# Finding a crystal with a given minimum optical phonon frequency among crystals of space group Pnma that contain sulfur

This search looks through 8 crystals of space group Pnma that contain sulfur for a minimum optical phonon frequency of 58 cm⁻¹, within 1 cm⁻¹. I ran PBEsol calculations in the unnamed plane-wave code for one candidate after another. The candidates and their known mean atomic mass are as follows.

```
candidate,mean atomic mass (u)
AgSbS,87
YCuS2,54
LaLuS3,82
Ca3GeS,45
CuPS,42
CuBiS2,84
CuSbS2,62
BaZrS3,65
```

Among crystals of space group Pnma that contain sulfur, earlier results indicate that a higher mean atomic mass usually comes with a lower minimum optical phonon frequency. This tells me which candidate to try.

1. I started with BaZrS3 and obtained 51 cm⁻¹.
2. The result is below the target. Next came YCuS2, with a lower mean atomic mass of 54 u, which gave 33 cm⁻¹.
3. Contrary to the rule of thumb, YCuS2 lies further from the target. The mean atomic mass is evidently not all that counts, and I went on with further candidates. Since the value falls short of the target, I took CuPS, whose mean atomic mass is lower at 42 u. The result was 58 cm⁻¹.

With this result inside the tolerance, I have found the crystal, after three runs.